Which of these 12 crystals that contain indium has a band gap of 2.0 eV, within 0.2 eV? I calculate the band gap one candidate at a time, with G0W0@PBE in VASP 6.6.1. The geometries come from an earlier r2SCAN relaxation. I already have the mean atomic mass for each candidate. It is listed here:

| candidate | structure | mean atomic mass (u) |
|---|---|---|
| Al3InO6 | R-3 | 29.2 |
| InBr | Cmcm | 97.4 |
| Al3InSbP3 | Pmm2 | 51.3 |
| ScInO3 | P3m1 | 41.6 |
| Al2InSb2As | Cm | 81.2 |
| AlIn2As3 | P3m1 | 80.2 |
| Al3InO6 | R3 | 29.2 |
| InF3 | R-3c | 43.0 |
| GaInHgTe4 | I-4 | 127.9 |
| ScAl2InN4 | P2/m | 33.7 |
| AlInS3 | R3c | 47.6 |
| Al3InAsP3 | Pmm2 | 45.5 |

For crystals that contain indium, I know from earlier results that the band gap is mostly smaller when the mean atomic mass is higher. I pick candidates accordingly.

Starting with GaInHgTe4: 1.0 eV.

Below target. The next choice is InBr, with a lower mean atomic mass of 97.4 u, giving 1.9 eV.

This is the crystal I was looking for.